# Electronic permittivity across crystals of space group P4/mbm and the search for a target value

We want to find, among 10 crystals of space group P4/mbm, one with an electronic permittivity of 5.244, give or take 0.100. I calculate the electronic permittivity with PBE in VASP for one candidate after the other. Here is the band gap of each candidate, as known from earlier calculations:

```json
[
  {"candidate": "Sr2ZrSnO6", "band gap (eV)": 2.70},
  {"candidate": "RbAlF4", "band gap (eV)": 6.92},
  {"candidate": "Li2HCl", "band gap (eV)": 2.85},
  {"candidate": "Sr2HfSnO6", "band gap (eV)": 2.67},
  {"candidate": "NaTaO3", "band gap (eV)": 2.29},
  {"candidate": "Sr2TiSnO6", "band gap (eV)": 1.96},
  {"candidate": "TaAgO3", "band gap (eV)": 1.70},
  {"candidate": "K3TiF7", "band gap (eV)": 3.19},
  {"candidate": "RbBF4", "band gap (eV)": 6.00},
  {"candidate": "LiTaO3", "band gap (eV)": 2.39}
]
```

What helps here is that, for crystals of space group P4/mbm, earlier results show a larger band gap mostly going with a lower electronic permittivity. I picked candidates on that basis. The first calculation, for Sr2HfSnO6, gave 4.331. The result lies below the target. The next candidate was TaAgO3, with a smaller band gap of 1.70 eV, and it gave 6.854. A linear estimate from the last two results points to a band gap of about 2.32 eV. I took NaTaO3, the nearest of those left with 2.29 eV, and got 5.281. That matches the target of 5.244 within the tolerance, so this is the crystal I was looking for. It took three runs to find it.